The Fermi velocity of InTe (rock salt) depends on the biaxial strain in the (111) plane, and the task is to find the setting at which it equals 9.871 ×10⁵ m/s within 0.020 ×10⁵ m/s. All calculations use r2SCAN in the unnamed code. Only the settings -3, -2, -1 and 0 % are available for the runs.

The first calculation, at 0 %, gives 9.650 ×10⁵ m/s.

The search began at one of the two extreme settings, and the value obtained there was too low. This leaves only the settings on a single side as options, and -1 % was run next. It gave 9.777 ×10⁵ m/s.

The last two runs define a straight line that crosses the target at about -1.7 %. Of the available settings, -2 % is closest, and it yields 9.868 ×10⁵ m/s.

This is within the tolerance, and the search ends here after three runs.